The task is to find a crystal with a band gap of 3.81 eV, within 0.10 eV, among 8 crystals of three elements. Calculations run one by one with PBE+D4+U in VASP. Structures come from an earlier relaxation with PBEsol. Known mean atomic mass of each candidate:

| candidate | structure | mean atomic mass (u) |
|---|---|---|
| Zn4SeS3 | P-43m | 55 |
| Mg4Ga2O7 | P6_3/mmc | 27 |
| AlCuO2 | P6_3/mmc | 31 |
| LaZn3Si2 | P6/mmm | 65 |
| Mg4ZnO5 | Immm | 24 |
| Ga2Cd4O7 | P6_3/mmc | 54 |
| Ga2Cu4O7 | P6_3/mmc | 39 |
| Zn4S3O | P-43m | 47 |

Earlier results for crystals of three elements show a trend. Those with a higher mean atomic mass mostly have a smaller band gap. This guides the choice of the next candidate.

1. The first candidate is Mg4Ga2O7. Its band gap comes out as 2.67 eV.
2. The result is below the target. Mg4ZnO5 has a lower mean atomic mass (24 u) and is tried next. It gives 3.75 eV.

The target was 3.81 eV. This crystal meets it. No further candidates are needed.